At which strain along [100] under uniaxial stress does the band gap of Nb2O5 (P2_1/m) reach 4.871 eV, within 0.007 eV? GLLB-SC calculations in GPAW answer this. Structures were relaxed beforehand with PBE+D3(BJ). Runs can be done only at -2.4, -1.2, 0, +1.2 and +2.4 %.

A first calculation at 0 % yields 4.839 eV.
The result is below the target, and the direction to move is not yet known. A run at +1.2 % gives 4.873 eV.
That meets the target 4.871 eV within the tolerance. Search complete after two runs.